### The mean nearest-neighbour distance of Ge2P2Te (single layer) as a function of the biaxial strain in its plane

The aim of this part is to find the biaxial strain in its plane at which the mean nearest-neighbour distance of Ge2P2Te (single layer) reaches 2.445 Å, to within 0.002 Å, using PBEsol calculations in GPAW. Only the settings -2.4, -1.2, 0, +1.2 and +2.4 % were available for the runs.

A first run was made at -2.4 % and gave 2.400 Å. It is known that stretching a crystal usually moves its atoms apart. As the current value was too low, this pointed towards 0 %, and that run returned 2.422 Å. According to a straight line through the last two points, the target lies at about +2.5 %. The nearest setting that can be used is +2.4 %, which gives 2.445 Å. This meets the target of 2.445 Å within the tolerance, which brought the search to an end.